The biaxial strain in the (0001) plane at which GaS (P6_3/mmc) reaches a target band gap

We searched for the biaxial strain in the (0001) plane at which the band gap of GaS (P6_3/mmc) equals 1.73 eV to within 0.01 eV. All runs used PBE+D3(BJ) as implemented in VASP 6.6.1. Only the settings -2.25, -1.5, -0.75 and 0 % can be computed.

At -0.75 %, the first calculation gave 1.61 eV. The result fell short of the target. A second run at -1.5 % was needed to see which way to move, and it gave 1.67 eV. From the last two runs, a linear estimate puts the target at about -2.25 %. The run at the nearest setting, -2.25 %, yielded 1.73 eV. This lies within the tolerance of the target value. No further runs are needed.